Matching a required substitution energy within a set of indium-doped crystals

Calculations with PBE in the unnamed code were run one candidate at a time to find which of 11 indium-doped crystals gives a substitution energy of 1.198 eV within 0.080 eV. Previously calculated changes in volume per atom of the candidates are listed below.

| candidate | crystal structure | defect | change in volume (%) |
|---|---|---|---|
| MgZn3Cd2O6 | Cm | In-doped, cell of 36 atoms | 0.35 |
| SnS2 | Fd-3m | In-doped, cell of 24 atoms | 0.40 |
| VMnB2O6 | R-3 | In-doped, cell of 40 atoms | 2.13 |
| Si8GeC7 | Pm | In-doped, cell of 32 atoms | 2.82 |
| CaMnF4 | I4/mcm | In-doped, cell of 24 atoms | 2.51 |
| Ag3Au3Sn2 | Amm2 | In-doped, cell of 32 atoms | 1.50 |
| Ti3VSi2Ge2 | Pmmm | In-doped, cell of 32 atoms | 1.20 |
| Ga2HgS4 | I-4 | In-doped, cell of 35 atoms | 1.59 |
| Co2Ni2Si7Ge | Fmm2 | In-doped, cell of 24 atoms | 3.29 |
| Si2GeC | Pmm2 | In-doped, cell of 32 atoms | 2.03 |
| HfGe2Sn | R3m | In-doped, cell of 28 atoms | -0.06 |

The candidates were ordered using a trend found in earlier results for indium-doped crystals: those with a larger change in volume per atom mostly had a higher substitution energy. The first candidate was In-doped Ag3Au3Sn2, with a substitution energy of 0.231 eV. Too low. The next candidate, In-doped VMnB2O6, had a larger change in volume per atom (2.13 %) and gave 1.803 eV. A linear estimate from the last two results placed the target near a change in volume per atom of 1.89 %. The closest remaining candidate, In-doped Si2GeC at 2.03 %, returned 1.228 eV. This crystal satisfied the criterion, and the search was closed.